Finding the biaxial strain in the (001) plane that gives CsPbCl3 (cubic perovskite) a target minimum direct gap

Which biaxial strain in the (001) plane gives CsPbCl3 (cubic perovskite) a minimum direct gap of 2.024 eV, to within 0.020 eV? Runs with SCAN in VASP 6.6.1 settle the question. Only the settings -3, -2, -1 and 0 % are available for runs.

Run one uses -3 % and returns 1.845 eV. The first value is too low, and the setting behind it already lies at the edge of the range. The remaining candidates all lie on one side, and -2 % comes next. It yields 2.016 eV. This lies within the tolerance, so the search stops.